Finding the share of Cd replaced by Zn that gives LiCdAs (half-Heusler) a chosen longitudinal speed of sound

Here we search for the share of Cd replaced by Zn that brings the longitudinal speed of sound of LiCdAs (half-Heusler) to 4.850 km/s, to within 0.040 km/s. Each trial is a calculation with PBE in VASP. Only 25, 50, 75 and 100 % are available as settings for the runs, and any answer must be chosen from among them.

The first run is made at 75 % and gives a value of 4.620 km/s. The value falls short of the target, but we need a second point to see the trend. At 50 % we obtain 4.421 km/s.

Moving that way took us further from the target, so we try 100 % on the other side instead and get 4.856 km/s. This is close enough to 4.850 km/s to count as a match, so no further runs are needed. In total we made three runs. Between the runs, the value would pass through exactly 4.850 km/s at about 99.4 %, according to interpolation.